This search targets a maximum gap near the Fermi level of 0.391 eV (within 0.090 eV) among 12 point defects in crystals that contain bromine. I calculate candidates one by one with rev-vdW-DF2 in VASP.

Earlier calculations give the distance to the site's neighbours for each candidate, as summarised below.

| candidate | crystal structure | defect | mean distance to neighbours (Å) |
|---|---|---|---|
| InBr | Cmcm | 25% S | 2.933 |
| Ga2AsBr | R3m | 25% S, −0.5% biaxial strain in the (0001) plane | 2.434 |
| BiSBr | Pnma | Cl-doped, cell of 24 atoms | 2.924 |
| TiBr3 | R-3 | 12.5% Mn | 2.632 |
| NbBr4 | C2/m | 4.17% Te | 2.705 |
| GePbPBr | Pmn2_1 | 12.5% Al | 2.397 |
| H6C6Br3N | P2_1/m | S-doped, cell of 32 atoms | 1.707 |
| AuBr | P4_2/ncm | 25% Pt | 2.435 |
| BiBr3 | C2/m | Sn-doped, cell of 32 atoms | 2.821 |
| BrF3 | Cmc2_1 | 12.5% Te | 1.892 |
| BeBr2 | Ibam | 5% Se | 2.204 |
| Bi2BrClO2 | P4mm | Cd-doped, cell of 24 atoms | 2.379 |

Earlier results for point defects in crystals that contain bromine show that those with a larger distance to the site's neighbours mostly have a smaller maximum gap near the Fermi level. I use this trend to guide the choice of the next candidate.

I begin with Ga2AsBr with 25% S and find a maximum gap near the Fermi level of 0.957 eV. Too high. A crystal with a larger distance to the site's neighbours comes next, namely TiBr3 with 12.5% Mn at 2.632 Å, which gives 0.911 eV. The value lies above the target, so I select Sn-doped BiBr3, with a larger distance to the site's neighbours of 2.821 Å. I find 1.533 eV. The value for Sn-doped BiBr3 runs against the expected trend, so I cannot rely on the distance to the site's neighbours alone. Since the value is too high, the next candidate should have a larger distance to the site's neighbours. I take InBr with 25% S (2.933 Å), which yields 0.433 eV. I therefore take this crystal as the one I was looking for, since its result meets the target within the tolerance. In total I made four runs.